## Finding the pressure that gives MgS (rock salt) a target minimum direct gap

The target is a minimum direct gap of 6.02 eV for MgS (rock salt), with a tolerance of 0.09 eV, and the setting to be varied is the pressure. The calculations are done with G0W0@PBE in ABINIT. Before these calculations, the structures were relaxed with a different method, PBEsol. Only the settings 0, 5, 10 and 15 GPa are available for the runs.

As a starting point, a run at 0 GPa yields 5.26 eV. With the first run at an extreme setting and its value too low, all remaining choices lay on one side. Of these, 10 GPa was taken next. Its result was 6.20 eV.

The target is enclosed by the runs at 0 GPa and 10 GPa. A calculation at 5 GPa, which lies between them, gives 5.76 eV. No available setting meets the target. The neighbouring settings 5 GPa and 10 GPa give results on either side of 6.02 eV, but both lie outside the tolerance. Of the two, 10 GPa comes closer, with 6.20 eV, and a linear interpolation between them places the target at about 8.0 GPa.